**Finding the share of In replaced by Al that gives GaIn2As3 (Cc) a chosen lattice parameter b**

At which share of In replaced by Al does the lattice parameter b of GaIn2As3 (Cc) reach 12.34 Å, within 0.03 Å? Calculations with PBEsol in VASP answer this. A run can be set up at 0, 25, 50, 75 and 100 %, but not at any other setting.

At 0 %, the first value is 12.63 Å.

The result of the first run, taken at an end of the available settings, is too high. This leaves the settings on one side only. With 25 %, the calculation gives 12.46 Å.

Drawing a straight line through the last two results puts the target near 43 %. The next run is at 50 %, the nearest setting available, and gives 12.32 Å.

This result is close enough to the target, so no further run is needed.